Screening crystals of space group Ibam that contain oxygen for a target band gap on the k-point mesh

The aim of this numerical experiment is to find, among 14 crystals of space group Ibam that contain oxygen, one whose band gap on the k-point mesh is 0.82 eV within 0.07 eV. The band gap on the k-point mesh is calculated with r2SCAN in VASP, one candidate at a time. The structures used here were not relaxed in the present calculations but had previously been relaxed with PBE+U. Gaps under 0.1 eV are given as zero. For every candidate the mean atomic mass is known in advance, and it is given in the table below.

```
candidate   mean atomic mass (u)
Cs2Li3FeO4                 40.65
Cs2FeO2                    70.73
Cs2FeAg3O4                 70.93
Cs2Li3VO4                  40.16
Rb2CrAg3O4                 61.05
Cs2Li3CoO4                 40.96
Cs2Li3MnO4                 40.56
K2Tl3FeO4                  81.12
Rb2Li3FeO4                 31.16
Rb2Li3VO4                  30.67
Cs2MnO2                    70.55
Cs2FeCu3O4                 57.63
K2MnO2                     33.03
Cs2CrAg3O4                 70.54
```

Among crystals of space group Ibam that contain oxygen, a higher mean atomic mass has in earlier results mostly gone together with a smaller band gap on the k-point mesh. The search uses this to decide which candidate to try.

For Rb2CrAg3O4, with which the search opens, the result is 0.00 eV.

To raise the value toward the target, a crystal with a lower mean atomic mass is chosen next: Cs2Li3VO4, at 40.16 u, which gives 1.07 eV.

The straight line through the last two results hits the target near 45.04 u in mean atomic mass. Of the crystals left, Cs2Li3CoO4 is nearest, with 40.96 u. It comes out at 0.83 eV.

That agrees with the target of 0.82 eV closely enough, so this is the crystal in question, and the search stops.